The aim is to find, among 12 crystals of space group P3m1, a crystal whose mean nearest-neighbour distance equals 2.331 Å to within 0.020 Å. Candidates are evaluated successively by PBE+D3(BJ) calculations with Quantum ESPRESSO 7.5.

The table below lists the previously known mean atomic mass of each candidate.

```
candidate   mean atomic mass (u)
Ga3InSe4                   79.98
CuI                        95.22
In2SeS                     85.17
GaSbP2                     63.36
Ga3InTe4                  104.30
Zn2PCl                     49.30
Be3CS                      14.22
Al8Se7S                    50.04
CuSbI2Cl2                  85.00
AlGa2B3P6                  32.06
Ga3InS4                    56.53
Sn4Te3SeS4                 88.74
```

As earlier results for crystals of space group P3m1 show, candidates whose mean atomic mass is higher usually have a mean nearest-neighbour distance that is larger as well. The search is steered by this trend.

We begin with CuI, for which the mean nearest-neighbour distance comes out as 2.593 Å. This result is too high, so a crystal with a lower mean atomic mass is chosen next: GaSbP2, with a mean atomic mass of 63.36 u. It gives 2.429 Å. A linear estimate places the target at a mean atomic mass of about 44.32 u. Among the candidates still available, Zn2PCl (49.30 u) lies nearest and returns 2.340 Å. Its result meets the target of 2.331 Å, so this is the crystal that was looked for.